# Setting the strain along [110] under uniaxial stress to reach a chosen mean nearest-neighbour distance in Fe7Co (Im-3m)

At which strain along [110] under uniaxial stress does the mean nearest-neighbour distance of Fe7Co (Im-3m) come to 2.4489 Å? We accept results within 0.0020 Å. The calculations use PBE in VASP. The runs are limited to -3, -2, -1 and 0 %.

We begin with a run at 0 %. It gives 2.4604 Å.

The result was too high, so the setting had to change. From physics, stretching a crystal usually moves its atoms apart. This points to -2 %, which gave 2.4364 Å.

A linear estimate from the last two runs gives about -1.0 %. The closest setting we have is -1 %. The run there gives 2.4481 Å.

That is close enough to the target of 2.4489 Å. The search stops here.